For Al2O3 (C2/m), we look for the share of Al replaced by Ga that brings the lattice parameter a to 12.43 Å, allowing a tolerance of 0.02 Å. Each run is a MACE-MPA-0 calculation in MACE. Only the following settings can be computed: 0, 25, 50, 75 and 100 %.

We begin at 75 %, which gives 12.28 Å.

Since the result is too low and one run does not show which way to move, a second run follows at 25 %. It yields 12.04 Å.

That took us further from the target, so we try 100 % instead, on the other side, and obtain 12.42 Å.

That lies close enough to the target of 12.43 Å, and the search is complete after three runs.